Lattice parameter c of HfTaSi (Amm2) tuned by share of Hf replaced by Y

Aim of this series: the share of Hf replaced by Y giving HfTaSi (Amm2) a lattice parameter c of 13.53 Å within 0.01 Å, found from runs with PET-OMat-S in UPET. We could run the calculations at 0, 8.33, 12.5 and 25 %, and at no other settings.

First run at 25 %: 13.69 Å. The first run had used a setting at one end of the range, and its result was too high. Only settings on one side were left, so 8.33 % came next. It gave 13.57 Å. A straight line through the last two runs reached the target at about 2.8 %. The nearest available setting was 0 %, which gave 13.51 Å. Between the neighbouring settings 0 % and 8.33 % the result crossed the target, 13.53 Å, but neither run landed within the tolerance. Best result: 0 %, giving 13.51 Å. A straight-line estimate placed the target near 2.8 %.